Out of 9 crystals that contain magnesium, one is sought whose formation energy equals −2.23 eV/atom within 0.03 eV/atom. The formation energy is computed candidate by candidate with SevenNet-0+D3(BJ) in SevenNet. The mean atomic mass of each candidate needs no new calculation. It is given in the table below.

```
candidate  structure  mean atomic mass (u)
MgO         wurtzite                 20.15
MgZnSn2O6         Pm                 42.31
MgSc2ZrO6     P4/mmm                 30.14
MgGa2O4         Imma                 32.54
MgZnGa4O8      F-43m                 35.47
MgZnCd4O6         C2                 52.94
MgZn3O4           Cm                 35.56
MgCdGe2O6         R3                 37.80
MgGeO3           R32                 28.99
```

Earlier results for crystals that contain magnesium show that a higher mean atomic mass mostly goes with a higher formation energy. This trend guides the choice of candidates.

For the first candidate, MgZn3O4, the formation energy is −1.80 eV/atom.

The target lies below this value. The next crystal should have a lower mean atomic mass, and MgGeO3, at 28.99 u, is chosen. Its result is −2.21 eV/atom.

This is the crystal that was looked for. No further candidate needs to be examined.